# Which strain along [001] under uniaxial stress gives Pd2Pt2Si3Ge (Pm) the wanted uniaxial stress

We searched for the strain along [001] under uniaxial stress that gave Pd2Pt2Si3Ge (Pm) a uniaxial stress of −2.68 GPa, within 0.50 GPa. The calculations used PET-MAD-S 1.6 in UPET. The available settings were -3, -1.5, +1.5 and +3 %. No others could be used.

A first run at −3 % came out at −4.63 GPa. The current value was too low. The next step followed from the fact that more stretching needs more tensile stress. We chose +1.5 %. It gave 2.21 GPa. From the last two runs, a straight line gave about −1.7 %. We took −1.5 %, the closest available. It gave −2.44 GPa. This was within the tolerance. The search stopped.